Search over 12 films with (11-20) faces. Target electron affinity: 3.553 eV within 0.060 eV. Each candidate is a separate PBE calculation in SIESTA. The following table gives the band gap of each candidate. All values come from earlier calculations.

| candidate | crystal structure | film | band gap (eV) |
|---|---|---|---|
| YAlO3(11-20) | R-3c | 8.0 Å | 3.9 |
| In3AsPN(11-20) | P3m1 | 4.0 Å | 1.6 |
| MgTiNi2Bi2(11-20) | R3m | 4.3 Å | 0.3 |
| Mg4CdS5(11-20) | R3m | 4.1 Å | 3.4 |
| SiSn3(11-20) | R3m | 6.7 Å, H-capped | 1.1 |
| Na3Ag2Cl5(11-20) | R-3m | 8.1 Å | 2.9 |
| LaAlO3(11-20) | R-3c | 8.1 Å | 3.8 |
| MgSnTeC(11-20) | R3m | 7.8 Å | 0.2 |
| SiGe2Sn(11-20) | R3m | 8.4 Å, H-capped | 1.0 |
| NaSbSeS(11-20) | R3m | 6.1 Å | 0.7 |
| GaCuSeS(11-20) | P3m1 | 3.9 Å | 1.8 |
| Ga2SiTe(11-20) | P3m1 | 8.3 Å | 1.0 |

The search relies on earlier results for films with (11-20) faces. In these, the electron affinity is mostly smaller where the band gap is larger.

The search starts with SiSn3(11-20), which gives 3.649 eV. The result is above the target. In3AsPN(11-20) has a larger band gap (1.6 eV) and is tried next. It gives 3.549 eV. This is the crystal that was looked for. The search ends here.